## Screening crystals that contain strontium for a wanted c-axis product of resistivity and mean free path

We have 10 crystals that contain strontium and want the one whose c-axis product of resistivity and mean free path is 9.30 ×10⁻¹⁶ Ω m², within 0.90 ×10⁻¹⁶ Ω m². Each candidate gets its own PBEsol calculation in the unnamed plane-wave code, one after another.

From earlier calculations we already know the volume per atom of each candidate, which is listed here:

| candidate | structure | volume per atom (Å³) |
|---|---|---|
| SrSn2Sb2 | P-3m1 | 32.4 |
| SrAlGe | P-6m2 | 24.7 |
| SrCuAgGe2 | I-4m2 | 19.5 |
| SrCuAuGe2 | I-4m2 | 19.5 |
| SrCdSi | P-6m2 | 26.1 |
| SrAl2Ga2 | P-3m1 | 23.5 |
| SrMgGe | P-6m2 | 27.5 |
| SrAlSi | P-6m2 | 24.1 |
| SrGa2Au3 | P6/mmm | 20.2 |
| SrPd5 | P6/mmm | 18.1 |

So, going by earlier results for crystals that contain strontium, a larger volume per atom mostly means a larger c-axis product of resistivity and mean free path, and that is how the candidate is chosen. Our first pick is SrCdSi. It comes out at 31.35 ×10⁻¹⁶ Ω m². The value lies above the target. A crystal with a smaller volume per atom should help, so SrGa2Au3 (20.2 Å³) is next, giving 9.83 ×10⁻¹⁶ Ω m². That matches the target of 9.30 ×10⁻¹⁶ Ω m², so this is the crystal the search was after.